We want the share of Na replaced by K that brings the mean nearest-neighbour distance of Na2O (antifluorite) to 2.7332 Å, allowing 0.0200 Å either way. Calculations with PBE in GPAW 26.7.0 settle this. The settings we can compute are limited to 0, 25, 62.5, 87.5 and 100 %.

To begin with, we calculate at 0 % and get 2.4211 Å. A first run at the outermost setting gave a value that was too low. The only way to go from there is toward the other end, so we tried 62.5 % next and got 2.6655 Å. From a straight line through the two latest points, the target should lie near 80 %. At 87.5 %, the nearest available setting, we get 2.7433 Å. That is within the tolerance, so the search stops here.